At which thickness of a film with (110) faces does the density of states near the Fermi level of ScAg2 (I4/mmm) reach 0.82 states/eV per atom, within 0.01 states/eV per atom? Calculations with PBE in VASP answer this. The data set covers 5, 7.6, 10.1 and 12.6 Å and no other settings.

Run 1 is at 10.1 Å. The result is 0.70 states/eV per atom. This is too low. One run does not show which way to go, so a second run is made at 12.6 Å. It gives 0.67 states/eV per atom.

Going the other way, the next run is at 7.6 Å. It gives 0.82 states/eV per atom. This is close enough to 0.82 states/eV per atom. The search is complete.